Target: a shear modulus of 36.1 GPa (within 1.0 GPa) among 8 crystals with the Heusler structure that contain rhodium. Candidates are calculated one at a time with PET-OMAD-S using UPET 0.3.1.

The following values of mean nearest-neighbour distance come from earlier calculations on the candidates.

```
candidate,mean nearest-neighbour distance (Å)
LiAl2Rh,2.588
Ga2RhRu,2.585
LiSc2Rh,2.802
Mg2AgRh,2.741
LiGa2Rh,2.591
Al2CuRh,2.567
LiIn2Rh,2.782
LiZn2Rh,2.569
```

In earlier results for crystals with the Heusler structure that contain rhodium, those whose mean nearest-neighbour distance is larger mostly have a lower shear modulus. The selection follows this rule, restricted to crystals with the Heusler structure that contain rhodium. Starting with LiAl2Rh, the calculated shear modulus is 55.7 GPa. Above target, so a larger mean nearest-neighbour distance is needed. Mg2AgRh, at 2.741 Å, gives 21.1 GPa. Too low: the search moves to a smaller mean nearest-neighbour distance, choosing LiGa2Rh (2.591 Å). The result is 36.1 GPa. With this result the crystal meets the target of 36.1 GPa, after three runs in all.